Which of 11 crystals of space group Pmc2_1 has a mean nearest-neighbour distance of 2.27 Å, within 0.03 Å, is determined by calculating the mean nearest-neighbour distance for one candidate at a time with r2SCAN in VASP 6.6.1. Each candidate is listed below with its known mean atomic mass.

```
candidate,mean atomic mass (u)
ZnInNO,52.6
AlGaPN,35.4
CoNiSiGe,54.6
TaVGe4,87.1
TiSiO4,23.3
ZnCdSeS,72.2
ZnGaNO,41.3
Pt2MoSi3,95.1
HfWSi2,104.6
ZnAlNO,30.6
VPt2Si3,87.6
```

Among crystals of space group Pmc2_1, a higher mean atomic mass has mostly gone with a larger mean nearest-neighbour distance in earlier results. The choice of candidate is guided by this. Calculation of the first candidate, Pt2MoSi3, yields 2.44 Å. A lower mean atomic mass is sought because the last value is too high. The candidate ZnCdSeS (72.2 u) is taken and gives 2.43 Å. With the result too high, CoNiSiGe is calculated next, as its mean atomic mass of 54.6 u is lower. The value obtained is 2.28 Å. This is the crystal that was looked for. The search is concluded after three runs.